The workflow varies the biaxial strain in the (001) plane for SrCaTi2O6 (Amm2). It stops when the calculated volume per atom is within 0.02 Å³ of 11.19 Å³. All runs use LDA in SIESTA 5.4.2. Runs are possible only at the following settings: -3, -2, -1 and 0 %.

The search starts at 0 %. The result is 11.33 Å³.

The value so far is too high. Since stretching a crystal usually gives it more volume, the next setting is taken from the side this points to. That setting is -1 %. It gives 11.20 Å³. This meets the tolerance. The workflow ends the search.